# Search over thickness of a hydrogen-capped film with (11-20) faces for a set ionisation energy of Ge (P6_3/mmc)

Ge (P6_3/mmc): which thickness of a hydrogen-capped film with (11-20) faces gives an ionisation energy of 5.411 eV, to within 0.050 eV? Calculations with PBE+rVV10L in VASP should answer this. Before these runs the structures were relaxed with a different method, PBEsol. Possible settings for the runs: 4, 6, 8 and 10 Å only.

At 10 Å the result is 4.479 eV. A value below the target at the end of the range leaves only one direction open. The run with 6 Å comes next and gives 4.969 eV. Moving on in the same direction to 4 Å, since the last step fell short, gives 5.395 eV. Inside the tolerance, so search finished. Total: three runs.

All runs described above are listed below in the order in which they were made.

\begin{tabular}{lr}
\hline
thickness (Å) & ionisation energy (eV) \\
\hline
10 & 4.479 \\
6 & 4.969 \\
4 & 5.395 \\
\hline
\end{tabular}